Among 11 crystals of space group I-4m2, we want the one that reaches an isotopically pure lattice thermal conductivity at 300 K of 37.99 W/(m K), within 1.00 W/(m K). We compute the isotopically pure lattice thermal conductivity at 300 K with PBEsol in VASP 6.6.1, one crystal after another.

We already know the mean atomic mass of every candidate, so we list it here:

```
candidate    mean atomic mass (u)
Ga3In2Sb5                   104.8
Al2GaSb2As                   73.7
AlIn2As3                     80.2
Al2InSb2As                   81.2
Al2InSbP2                    58.7
MgZn2SeS2                    49.7
Si2Ge                        42.9
MgCd2S3                      57.6
Ga2InBi2As                  124.5
Mg2Zn2CdTe5                  93.0
Ga2BAs3                      62.5
```

Among crystals of space group I-4m2, a higher mean atomic mass mostly goes with a lower isotopically pure lattice thermal conductivity at 300 K, judging by earlier results. That guides our choice here.

1. Our first calculation, for Al2InSb2As, gives an isotopically pure lattice thermal conductivity at 300 K of 10.49 W/(m K).
2. The result is below the target, so we go for a lower mean atomic mass. With MgZn2SeS2, at 49.7 u, we get 12.59 W/(m K).
3. That is too low, so we pick a crystal with a lower mean atomic mass: Si2Ge, at 42.9 u, which gives 72.77 W/(m K).

We stop the search at this point. Every result so far, read together with the search rule, points to a mean atomic mass from 42.9 u to 49.7 u. None of the remaining candidates sits in that interval. Of everything we computed, MgZn2SeS2 comes closest with 12.59 W/(m K).